# Screening crystals of space group P2_13 by mean nearest-neighbour distance

We are looking among 8 crystals of space group P2_13 for one with a mean nearest-neighbour distance of 2.4302 Å, give or take 0.0100 Å. Candidates are calculated one by one with PET-OMat-S in UPET.

We already have the mean atomic mass for all candidates, as shown in the table.

| candidate | mean atomic mass (u) |
|---|---|
| CrSi | 40.04 |
| FeSi | 41.97 |
| MoSi | 62.02 |
| AlPd | 66.70 |
| In2AsP | 83.88 |
| RuTeSe | 102.55 |
| BeAu | 102.99 |
| FeSn | 87.28 |

Earlier work on crystals of space group P2_13 gives a useful rule of thumb: higher mean atomic mass, mostly larger mean nearest-neighbour distance. That is what steers the next pick. We start with FeSn. Its mean nearest-neighbour distance is 2.6116 Å. That is too high, so we move to a crystal with a lower mean atomic mass: MoSi, at 62.02 u. It gives 2.4460 Å. The result is above target, so a lower mean atomic mass is called for. FeSi has 41.97 u and comes out at 2.2655 Å. That wraps up the search. Going by the results so far and the rule we used to guide it, the crystal we want should have a mean atomic mass between 41.97 u and 62.02 u, but none of the untried candidates falls in that range. The closest result was MoSi's, at 2.4460 Å.